# Adjusting biaxial strain in the (11-20) plane to reach a chosen mean nearest-neighbour distance in SiSn (R-3m)

Aim: find the biaxial strain in the (11-20) plane at which the mean nearest-neighbour distance of SiSn (R-3m) reaches 2.492 Å, within 0.002 Å. Calculations with PET-OMat-S in UPET answer this. The choice of setting is limited to -1, 0, +1 and +2 %.

Run 1 is at −1 %. It gives 2.478 Å. Result so far: too low. From physics, stretching a crystal usually moves its atoms apart. The search therefore continues with 0 %, which gives 2.493 Å. At 0 %, the result is 2.493 Å. The target is met after two runs. Interpolating between runs, the setting for exactly 2.492 Å is about −0.07 %.